**Screening of crystals of space group C2 for a target band gap**

It was to be determined which of 15 crystals of space group C2 has a band gap of 4.19 eV within 0.20 eV. Candidates were calculated one after the other using CP2K 2026.2 at the PBE level. Structural relaxation had been performed with PBEsol before the calculations reported here. The table below gives the previously known mean atomic mass of each candidate.

| candidate | mean atomic mass (u) |
|---|---|
| ZnCdBi4Se8 | 117.53 |
| ZrTiSi2Ge2 | 56.75 |
| LiAgP2Se6 | 65.06 |
| Al3As2PO12 | 25.21 |
| TiSi3O8 | 21.68 |
| MgZn3Hg2O6 | 59.80 |
| Sc3InSi4O14 | 26.64 |
| Si4GeSnO12 | 27.54 |
| Zn5Se2S3 | 58.10 |
| HfTiSi3Ge | 63.87 |
| YScSi2O7 | 27.46 |
| AgAuSn6Bi2 | 143.51 |
| CrSiPb | 95.76 |
| SiO2 | 20.03 |
| TiTaSi2Ge2 | 71.71 |

Since, for crystals of space group C2, a higher mean atomic mass has mostly been accompanied by a smaller band gap in earlier results, candidates are chosen with this in view.

For HfTiSi3Ge, calculated first, the result was 0.00 eV.

The value falls short of the target. Accordingly, TiSi3O8, whose mean atomic mass is lower at 21.68 u, was calculated next and yielded 4.41 eV.

Drawing a straight line through the previous two results pointed to a mean atomic mass of about 23.78 u. Among those left, Al3As2PO12 (25.21 u) was closest. Its result was 4.13 eV.

The target of 4.19 eV is thus met within the tolerance, and the search is concluded after three runs.